### Screening crystals of three elements for a chosen maximum zone-centre phonon frequency without LO shift

Which of 16 crystals of three elements has a maximum zone-centre phonon frequency without LO shift of 807.49 cm⁻¹, within 40.00 cm⁻¹? I calculated the maximum zone-centre phonon frequency without LO shift with PBEsol in the unnamed code, one candidate at a time.

The table below lists the mean nearest-neighbour distance of each candidate, taken from earlier calculations.

<table>
<tr><th>candidate</th><th>mean nearest-neighbour distance (Å)</th></tr>
<tr><td>Hf2Ta3C5 (Immm)</td><td>2.232</td></tr>
<tr><td>Al3InN4 (P3m1)</td><td>1.914</td></tr>
<tr><td>Ca5SeS4 (C2/m)</td><td>2.814</td></tr>
<tr><td>InBN2 (P-3m1)</td><td>1.598</td></tr>
<tr><td>AgGaS2 (I-42d)</td><td>2.342</td></tr>
<tr><td>Ga4SbAs3 (Amm2)</td><td>2.473</td></tr>
<tr><td>Gd2SeO2 (P-3m1)</td><td>2.428</td></tr>
<tr><td>BeSO4 (I-4)</td><td>1.504</td></tr>
<tr><td>TiWSi2 (P-6m2)</td><td>2.577</td></tr>
<tr><td>SrRu2O6 (P-31m)</td><td>1.991</td></tr>
<tr><td>LuNbO4 (I4_1/a)</td><td>1.942</td></tr>
<tr><td>CuAgBr2 (R-3m)</td><td>2.687</td></tr>
<tr><td>NbRuMo2 (F-43m)</td><td>2.712</td></tr>
<tr><td>TiTa2Mo3 (P4/mmm)</td><td>2.745</td></tr>
<tr><td>W2SiGe (Cmmm)</td><td>2.545</td></tr>
<tr><td>ScZnCu (Cmcm)</td><td>2.590</td></tr>
</table>

I relied on a trend seen in earlier results for crystals of three elements: where the mean nearest-neighbour distance is larger, the maximum zone-centre phonon frequency without LO shift mostly falls.

The first candidate is AgGaS2, and its maximum zone-centre phonon frequency without LO shift comes out as 351.48 cm⁻¹.

Since the result is too low, the next candidate has a smaller mean nearest-neighbour distance. I chose Al3InN4 (1.914 Å), which gives 806.15 cm⁻¹.

So this is the crystal that the search was meant to find, reached after two runs.